Matching a set electron affinity within films that contain barium

The target is an electron affinity of 3.5 eV, with a tolerance of 0.1 eV, among 13 films that contain barium. Each candidate is calculated in turn with r2SCAN in VASP. These calculations start from structures that had already been relaxed with PBE.

Listed below is the band gap of the candidates, as found in earlier calculations.

| candidate | crystal structure | film | band gap (eV) |
|---|---|---|---|
| BaCeO2F2(11-20) | R3m | 4.1 Å | 2.37 |
| BaCl2(110) | fluorite | 10.3 Å | 5.54 |
| BaAgO2(001) | – | 9 Å, Ba at the surface | 0.96 |
| Ba2PbO4(001) | I4/mmm | 20.1 Å | 1.46 |
| BaAg2SnSe4(001) | I222 | 12.9 Å | 0.92 |
| BaI2(010) | Pnma | 8.2 Å | 4.17 |
| Ba2Sr3O5(001) | – | 13 Å, Ba at the surface | 1.62 |
| BaFe2P2O8(100) | P-1 | 4.0 Å | 1.19 |
| BaCd2As2(10-11) | P-3m1 | 10.6 Å | 1.00 |
| BaMgC2O6(11-20) | R-3m | 10.2 Å | 4.42 |
| BaRu2As2(101) | I4/mmm | 4.0 Å | 0.17 |
| BaAg2S2(10-11) | P-3m1 | 13.5 Å | 1.26 |
| BaZnPF(100) | P4/nmm | 4.2 Å | 1.53 |

For films that contain barium, earlier results suggest that the electron affinity is mostly smaller where the band gap is larger. Candidates are chosen with this in mind. Starting with BaCeO2F2(11-20), the calculation gives 3.0 eV. Too low. The search turns to Ba2Sr3O5(001), whose band gap of 1.62 eV is smaller, and finds 0.7 eV. The result for Ba2Sr3O5(001) moved away from the target, against the rule of thumb, so band gap is not all that counts. The search goes on. With the result too low, BaRu2As2(101) follows, having a smaller band gap of 0.17 eV. It gives 4.1 eV. By a linear estimate from the last two results, the target corresponds to a band gap of about 0.43 eV. Among those left, BaAg2SnSe4(001) is nearest with 0.92 eV. It gives 4.1 eV. Since the value is above the target, a candidate with a larger band gap is chosen: BaZnPF(100), at 1.53 eV. Its result is 2.7 eV. A linear estimate from the last two results gives a band gap of about 1.18 eV. With 1.19 eV, BaFe2P2O8(100) is the closest of the remaining crystals, and it yields 3.5 eV. This is the crystal that was looked for, so the search ends here.